Let's find which biaxial strain in the (001) plane brings the basal-plane Drude plasma energy of Mo (bcc) to 9.092 eV, within 0.030 eV. The calculations use LDA in Elk. We took the structures as relaxed with PBEsol and then ran the calculations on them. We can only run the calculation at a fixed set of settings, namely -1.6, -0.8, +0.8 and +1.6 %.

We start at -0.8 % and get 9.004 eV. That's too low, but one run doesn't tell us which way to go, so we try +1.6 % next. It gives 8.579 eV.

A straight line through the last two results hits the target at roughly -1.30 %. The nearest setting to that is -1.6 %, which gives 9.108 eV. This result is within the tolerance, which ends the search.